For InN (zinc blende), the biaxial strain in the (001) plane was sought at which the volume per atom equalled 15.38 Å³ to within 0.03 Å³. The volume per atom was calculated with PBE using GPAW. Runs were possible only at the following settings: -4.5, -3, -1.5 and 0 %.

The first run, at -3 %, gave 15.60 Å³.

The current value was too high, and because stretching a crystal usually gives it more volume, the search turned to the side this implied. At -4.5 % the result was 15.38 Å³.

The value was within the tolerance, so the search concluded after two runs.